# Search for a target density of states near the Fermi level among crystals with the rock-salt structure

The question is which of 11 crystals with the rock-salt structure has a density of states near the Fermi level of 0.383 states/eV per atom, within 0.009 states/eV per atom. The density of states near the Fermi level is calculated with PBEsol+D3 in GPAW, one candidate at a time. The volume per atom of each candidate is known from earlier calculations and is listed in the following table.

```
candidate,volume per atom (Å³)
InP,19.85
BP,9.75
InAs,22.01
GaP,16.44
SiC,8.20
AlAs,17.82
GaS,17.09
InSe,23.90
GaAs,18.44
InTe,28.47
AlP,15.76
```

Earlier results for crystals with the rock-salt structure show that those with a larger volume per atom mostly have a higher density of states near the Fermi level, and this trend guided the choice.

A calculation for GaAs, the first candidate, yields 0.535 states/eV per atom.

Since the value exceeds the target, the next candidate is BP, whose volume per atom is smaller at 9.75 Å³. Its result is 0.374 states/eV per atom.

Its result meets the target of 0.383 states/eV per atom within the tolerance, which identifies it as the crystal sought.